Adjusting strain along [010] under uniaxial stress to reach a target volume per atom in Si3Ge3SnC (Amm2)

For Si3Ge3SnC (Amm2), the strain along [010] under uniaxial stress is sought at which the volume per atom equals 18.320 Å³ to within 0.006 Å³. The volume per atom is calculated with PBEsol using VASP. No settings other than -2, -1, 0, +1 and +2 % could be computed in this series.

The first run, at 0 %, gave 18.403 Å³. Given that stretching a crystal usually gives it more volume, a value that is too high indicates on which side the next setting should lie. Accordingly, -2 % was chosen and gave 18.316 Å³. The result agrees with the target of 18.320 Å³ within the tolerance, so no further runs are needed. The search took two runs. Exactly 18.320 Å³ would correspond to approximately -1.91 %, by interpolation between the runs.